# Matching a target shear modulus across crystals of two elements

Which of 11 crystals of two elements reaches a shear modulus of 85 GPa, within 4 GPa? We answer this with PET-OMat-S in UPET, calculating one candidate at a time.

From earlier calculations, the volume per atom of every candidate is known:

\begin{tabular}{lrr}
\hline
candidate & structure & volume per atom (Å³) \\
\hline
Mg2Pb & antifluorite & 27.52 \\
Ta6C5 & C2/m & 12.13 \\
YbPt5 & P6/mmm & 18.23 \\
CuPd3 & Pmmm & 14.53 \\
Pd4C & Pm-3m & 14.02 \\
HgS & zinc blende & 26.98 \\
CuRu3 & P-6m2 & 13.53 \\
Ni7Pd & C2/m & 11.40 \\
Co9Cu5 & P3m1 & 11.18 \\
CoAg & NiAs type & 14.53 \\
Nb3Al8 & C2/m & 16.24 \\
\hline
\end{tabular}

This trend holds for crystals of two elements in earlier results: as the volume per atom gets larger, the shear modulus mostly gets lower. It guides which candidate comes next.

We start with Mg2Pb, whose shear modulus comes out as 21 GPa.

That is too low, so the next candidate has a smaller volume per atom: YbPt5, at 18.23 Å³. It gives 75 GPa.

The last two results, joined by a straight line, point to a volume per atom of about 16.51 Å³. Of the candidates left, Nb3Al8 lies closest with 16.24 Å³. It gives 87 GPa.

With this result inside the tolerance, the search is complete.